Problem: among 10 crystals of space group Amm2 that contain sulfur, find one with a minimum direct gap within 0.040 eV of 1.155 eV. Method: PBEsol, in GPAW, calculating one candidate after another.

We start from known values. The formation energy of each candidate has been calculated before, and the table shows the results.

```
candidate     formation energy (eV/atom)
ZrTiPb2S6                        −0.9595
ZnCdHg2S4                        −0.4583
GeSnPb2S6                        −0.3810
Zn2Cd2Te2SeS                     −0.4861
NaLi2S3                          −0.8819
MgCd3Se2S2                       −0.7739
HfCd2Cu4SnS8                     −0.6013
Na2LiS3                          −0.8663
Zn4Te2SeS                        −0.5306
LiTaS3                           −0.8304
```

For crystals of space group Amm2 that contain sulfur, earlier results suggest that the minimum direct gap tends to be smaller when the formation energy is higher. We let this guide the search.

We start with Zn2Cd2Te2SeS. The calculation gives 0.453 eV. Too low. We therefore choose MgCd3Se2S2, whose formation energy is lower (−0.7739 eV/atom), and find 1.069 eV. From a straight line through the last two results we estimate a formation energy of −0.8141 eV/atom. The nearest candidate left is LiTaS3, with −0.8304 eV/atom, giving 1.186 eV. Since this crystal meets the target, the search is finished after three runs.